This part searches for a value of the biaxial strain in the (001) plane that brings the volume per atom of BaCaNb2O6 (P4/mmm) to 12.72 Å³. Results within 0.03 Å³ count as a match. The method is PBEsol, and the program is Quantum ESPRESSO. Runs are possible only at the following settings: -3, -2, -1 and 0 %.

The search begins at -3 %. Here the result is 12.55 Å³.

So far the result is too low. Since stretching a crystal usually gives it more volume, the next setting should be -2 %. The run with -2 % gives 12.74 Å³.

The target of 12.72 Å³ is met within the tolerance. The search took two runs.

An interpolation between the runs gives about -2.11 % for exactly 12.72 Å³.